Calculations with rSCAN in GPAW, made one candidate at a time, are used to find which of 12 crystals that contain germanium reaches a minimum direct gap of 0.761 eV, within 0.100 eV. Each structure had first been relaxed with r2SCAN, a separate method from that used for the calculations themselves.

The mean atomic mass of each candidate is already known, and is listed below.

<table>
<tr><th>candidate</th><th>structure</th><th>mean atomic mass (u)</th></tr>
<tr><td>Hf3Ge3N8</td><td>P-6</td><td>61.8</td></tr>
<tr><td>Ge3Sn3N8</td><td>P-6</td><td>49.0</td></tr>
<tr><td>Zr2Hf4SiGeO16</td><td>P-4m2</td><td>52.2</td></tr>
<tr><td>Ge3Te2Se</td><td>P-3m1</td><td>92.0</td></tr>
<tr><td>GeSnSeS</td><td>R3m</td><td>75.6</td></tr>
<tr><td>Ca2Ge</td><td>antifluorite</td><td>50.9</td></tr>
<tr><td>Li2MgGeSe4</td><td>I-42m</td><td>53.3</td></tr>
<tr><td>Mg2Ge</td><td>antifluorite</td><td>40.4</td></tr>
<tr><td>CsGeBr3</td><td>cubic perovskite</td><td>89.1</td></tr>
<tr><td>Li2MoGeO6</td><td>R-3</td><td>27.8</td></tr>
<tr><td>GeC5</td><td>P3m1</td><td>22.1</td></tr>
<tr><td>CsGeI2Br</td><td>Pmmm</td><td>107.8</td></tr>
</table>

The choice is guided by what earlier results show for crystals that contain germanium: those with a higher mean atomic mass mostly have a smaller minimum direct gap. Beginning with Hf3Ge3N8, we obtain a minimum direct gap of 2.039 eV. The last result is too high. Going to a higher mean atomic mass means CsGeBr3, with 89.1 u, and its result is 0.719 eV. That settles it: this is the crystal that meets the target of 0.761 eV.